We seek the biaxial strain in the (100) plane at which Hg4PbS5 (Imm2) has a density of 6.640 g/cm³, within 0.010 g/cm³. The answer comes from PBE calculations in VASP 6.6.1. Only the settings -2, -1, 0, +1 and +2 % are available for runs.

We start at 0 %. The result is 6.772 g/cm³. A value that is too high calls for a change of setting. Since stretching a crystal usually lowers its density, the change went toward +2 %. This gave 6.640 g/cm³. The value falls within the tolerance. The search took two runs in all.